Using PBE in SIESTA 5.4.2, we searched for the biaxial strain in the (001) plane at which the band gap of Si2N2O (Cmc2_1) came to 5.61 eV, within 0.02 eV. Runs were possible only at the settings -3, -2, -1 and 0 %, so the calculations were limited to these values.

At 0 %, the first calculation gave 5.31 eV. Since the first run had been at the end of the available settings and its value was too low, the remaining candidates all lay on one side. Running −2 % next gave 5.57 eV. The last step had not gone far enough, although the direction was correct. The next run, at −3 %, gave 5.61 eV. This was within the tolerance of the target, so the search ended.